### Which of the crystals that contain yttrium has the wanted band gap?

Which of 8 crystals that contain yttrium has a band gap of 1.29 eV, within 0.10 eV? To answer this, we calculate the band gap with PBE in CP2K, one candidate at a time. The crystal structures were relaxed beforehand with PBEsol, a different method from the one used for these values. Each candidate's mean atomic mass is known in advance. The values are as follows.

\begin{tabular}{lr}
\hline
candidate & mean atomic mass (u) \\
\hline
YGa3N4 (Amm2) & 44 \\
YScAl2O6 (I-42m) & 28 \\
YScTaNbO8 (P2) & 45 \\
YCrGe2 (Cmcm) & 72 \\
Y2Zn2AuPt (P4mm) & 117 \\
YAg2PS4 (C2/m) & 58 \\
YRu3Sn2 (P6/mmm) & 105 \\
LaYAl2S6 (R32) & 47 \\
\hline
\end{tabular}

Among crystals that contain yttrium, earlier results show a general pattern: where the mean atomic mass is higher, the band gap is mostly smaller. This helps guide the search.

The search starts with YScTaNbO8, which gives 3.76 eV.

This is above the target. A higher mean atomic mass should help. YRu3Sn2 has a mean atomic mass of 105 u, and its result is 0.00 eV.

As the value falls short of the target, a crystal with a lower mean atomic mass is chosen next. This is YCrGe2, at 72 u, and the result is 0.00 eV.

That is too low, so the next candidate should have a lower mean atomic mass: LaYAl2S6, at 47 u. It gives 1.36 eV.

Since the result lies within the tolerance of the target, this is the crystal we were searching for.